Finding the pressure that gives InAgS2 (R-3m) a chosen lattice parameter c

At what pressure does the lattice parameter c of InAgS2 (R-3m) come to 19.0338 Å, within 0.0600 Å? I answered this with HSE06 calculations in the unnamed code. Only a fixed set of settings was available for the calculations, namely 0, 4, 8 and 16 GPa, so the answer has to be one of these.

At 0 GPa, the first calculation gives 19.4506 Å. It is known that pressure usually shortens the lattice parameters. As the result up to this point was too high, this pointed towards 8 GPa, which gave 18.7240 Å. A linear estimate from the last two runs puts the target at roughly 4.6 GPa, so the next run was at 4 GPa, the closest setting available. It gives 19.0387 Å. As this falls within the tolerance, no further runs were needed.